This search uses PBEsol in GPAW 26.7.0 to calculate the density of states near the Fermi level of 10 films with (11-20) faces, one at a time, until one comes to 0.77 states/eV per atom within 0.02 states/eV per atom. The table below shows each candidate's mean nearest-neighbour distance, as found in earlier calculations.

| candidate | crystal structure | film | mean nearest-neighbour distance (Å) |
|---|---|---|---|
| TaN(11-20) | WC type | 7.3 Å | 2.135 |
| TaSiC2(11-20) | P6_3mc | 8.0 Å | 1.907 |
| NiAs(11-20) | – | 7 Å, Ni at the surface | 2.329 |
| Al3Cd2B10(11-20) | – | 8 Å, Cd at the surface | 1.916 |
| Ni2BiAs(11-20) | P-6m2 | 5.7 Å | 2.422 |
| TaNbC2(11-20) | P-6m2 | 3.7 Å | 2.084 |
| K2Sn2TeC(11-20) | P3m1 | 3.8 Å | 2.720 |
| SnGeSiC(11-20) | R3m | 5.6 Å | 2.053 |
| Si2Ge3C(11-20) | P3m1 | 7.4 Å | 2.148 |
| TiRh(11-20) | R-3m | 8.8 Å | 2.552 |

Earlier results for films with (11-20) faces show that those with a larger mean nearest-neighbour distance mostly have a higher density of states near the Fermi level, which helps guide the choice.

Candidate one is TiRh(11-20), and it gives 1.08 states/eV per atom. Too high, so the next pick has a smaller mean nearest-neighbour distance. That is NiAs(11-20), at 2.329 Å, and it comes out at 0.61 states/eV per atom. Joining the last two results with a straight line suggests a mean nearest-neighbour distance near 2.405 Å. Among those left, Ni2BiAs(11-20) is nearest with 2.422 Å. It comes out at 0.77 states/eV per atom. That is a match, which ends the search after three runs.